The aim is to find the biaxial strain in the (0001) plane that gives Al4TeSe2S (P3) a density of 3.453 g/cm³, to within 0.008 g/cm³. We run calculations with PBE+D3(BJ) in VASP to find it. The runs are limited to -1, 0, +1 and +2 %.

We begin with a run at 0 %. It gives 3.503 g/cm³. The result was too high, so the setting had to change. From physics, stretching a crystal usually lowers its density. This points to +1 %, which gave 3.452 g/cm³. So the target of 3.453 g/cm³ is met within the tolerance. It took two runs. If we interpolate between the runs, the value would be exactly 3.453 g/cm³ at about +0.98 %.